**Finding the biaxial strain in the (001) plane that gives Sc2Al3InN6 (Amm2) a target strain normal to the plane**

We want to find the biaxial strain in the (001) plane at which Sc2Al3InN6 (Amm2) has a strain normal to the plane of 0.82 %, give or take 0.20 %. The runs use PET-OMAD-S in UPET 0.3.1. You can choose from -2, -1, +1 and +2 %. Other settings cannot be run.

Running at +2 % first, we obtain −1.51 %. The current result is too low. It is known that a crystal that is stretched in a plane usually gets thinner across it, so the search continues with +1 %. This gives −0.79 %. A linear estimate from the last two runs suggests −1.2 %. The nearest setting on offer is −1 %, and it gives 0.91 %. This meets the target within the tolerance. The search took three runs in total.

The table below lists every run described above, in the order they were carried out.

| strain (%) | normal strain (%) |
|---|---|
| 2 | −1.51 |
| 1 | −0.79 |
| −1 | 0.91 |